## Matching a wanted band gap across crystals that contain sulfur

Among 12 crystals that contain sulfur, one with a band gap of 1.90 eV within 0.10 eV is sought. mTASK calculations in VASP, one candidate at a time. Structures were relaxed beforehand with PBEsol.

The candidates with their known mean atomic mass:

| candidate | structure | mean atomic mass (u) |
|---|---|---|
| Zn3Al3AsP2S3 | Cm | 42.51 |
| ZnS | P6_3/mmc | 48.72 |
| Zn2Cu4SiGeS8 | C2 | 46.38 |
| Li6SeS2 | I4/mmm | 20.53 |
| Mg2Zn3CdS6 | P31m | 45.79 |
| K6SeS2 | I4/mmm | 41.96 |
| ZnAg2SiS4 | I-4 | 54.68 |
| ZnAlPS | R3m | 38.85 |
| ZnCu2SiS4 | I-4 | 43.60 |
| LaNbS4 | C2/c | 60.01 |
| AgGaS2 | I-42d | 60.43 |
| ZnAu2SiS4 | I-4 | 76.96 |

For crystals that contain sulfur, earlier results link a higher mean atomic mass mostly to a smaller band gap. The choice of candidates follows this. For ZnCu2SiS4, the first candidate, band gap is 2.93 eV. The value is above the target, so the next candidate has a higher mean atomic mass. This is ZnAg2SiS4 (54.68 u), which gives 3.35 eV. The result for ZnAg2SiS4 runs against the rule of thumb, showing that more than mean atomic mass matters. The search continues. Since the result is too high, AgGaS2 is chosen next for its higher mean atomic mass of 60.43 u. The result is 2.26 eV. Above the target, so a higher mean atomic mass is tried next. ZnAu2SiS4, at 76.96 u, gives 1.88 eV. Close enough to 1.90 eV, so this is the crystal sought.